**Adjustment of pressure to reach a target minimum direct gap in Ca2GeO4 (I4/mmm)**

The aim is to determine at which pressure the minimum direct gap of Ca2GeO4 (I4/mmm) reaches 4.65 eV, within 0.04 eV. This is addressed with calculations at the PBEsol level in the unnamed code. Calculations are available only at 0, 5, 10 and 15 GPa.

Starting at 0 GPa, the calculation gives 3.77 eV. A value that is too low at the very edge of the range leaves only one direction open. Accordingly, 10 GPa is tried next, with a result of 4.39 eV. A straight line through the two most recent results suggests the target near 14.2 GPa. The closest available setting is at 15 GPa, and there the value is 4.66 eV. This lies within the tolerance, and no further runs are required.